## Searching crystals that contain tin for a target mean nearest-neighbour distance

The question here is which of 10 crystals that contain tin has a mean nearest-neighbour distance of 1.87 Å, to within 0.03 Å. We calculate the mean nearest-neighbour distance for one candidate at a time with MACE-MPA-0 in MACE. The following table lists the candidates together with their mean atomic mass, known beforehand.

```
candidate           mean atomic mass (u)
LiSnS3 (P4mm)                         44
SiGe4Sn (P3m1)                        73
SrSnO3 (R-3c)                         51
BaSnO3 (R32)                          61
Ba2TiSnO6 (Amm2)                      54
SrSnS2 (Pmm2)                         68
ZnSnSb2 (I-42d)                      107
Y4Al2Si4SnPb (P-1)                    71
Mg2GeSnO6 (Cm)                        34
NiAg2Sn (F-43m)                       98
```

Among crystals that contain tin, a higher mean atomic mass has mostly gone with a larger mean nearest-neighbour distance in earlier results. We use this to choose the next candidate. We start with SiGe4Sn, which gives 2.47 Å. This is above the target, so we move to a crystal with a lower mean atomic mass, namely Mg2GeSnO6 (34 u), which gives 1.89 Å. That makes this the crystal we were after, and the search is complete.